The target is a band gap of 5.233 eV for YAl3O6 (R3), to within 0.020 eV. The setting varied is strain along [0001] under uniaxial stress, and each run uses LDA in SIESTA. Of all possible settings, only -3.6, -2.4, -1.2 and 0 % are covered by calculations.

A first calculation at -2.4 % returns 4.988 eV. Since one run cannot show the direction, a second is made at -3.6 % after this low value. It returns 4.859 eV. Drawing a straight line through the two latest results puts the target near -0.1 %. At 0 %, the nearest setting, the result is 5.221 eV. Here the result is close enough to 5.233 eV to fall within the tolerance, which ends the search.